The task is to identify which of 10 crystals of two elements has a density of 6.5 g/cm³, within 0.2 g/cm³. The density is calculated for one candidate at a time with PBE in the unnamed code.

Known values of the mean atomic mass for the candidates are as follows.

| candidate | structure | mean atomic mass (u) |
|---|---|---|
| CuI | CsCl type | 95.2 |
| TlRu3 | Cu3Au type | 126.9 |
| BiTe | NiAs type | 168.3 |
| CsIn | CsCl type | 123.9 |
| KH4 | Pm-3m | 8.6 |
| Mo2As | Pnnm | 88.9 |
| SiC | wurtzite | 20.0 |
| Al3H2 | P-62m | 16.6 |
| LuBe3 | Fm-3m | 50.5 |
| Ti3H2 | I4/mmm | 29.1 |

Among crystals of two elements, a higher mean atomic mass has in earlier results mostly gone with a higher density. The choice of candidates is guided accordingly.

The initial candidate is Al3H2, which gives 1.9 g/cm³. Since the result falls short of the target, the next candidate should have a higher mean atomic mass. This is Mo2As (88.9 u), which gives 8.0 g/cm³. To lower the result, the next crystal has a lower mean atomic mass: LuBe3, at 50.5 u. Its calculation gives 6.6 g/cm³. This crystal matches the target of 6.5 g/cm³ within the tolerance. The search ends after three runs.